Here is how I looked for the pressure that brings the change in volume per atom of BaLiF3 (cubic perovskite) to -8.263 %, within 0.300 %. All runs used rev-vdW-DF2 in Quantum ESPRESSO. Keep in mind that the calculations can only be done at 2, 4, 6 and 8 GPa.

I started at 4 GPa, which gave -4.640 %.

Since the value was too high and a single run gives no direction, I tried 6 GPa next and got -6.579 %.

From a linear estimate through the last two runs, the target should be at about 7.7 GPa. At 8 GPa, the nearest available setting, the result was -8.322 %.

This lands close enough to the target of -8.263 %, and the search ended after three runs.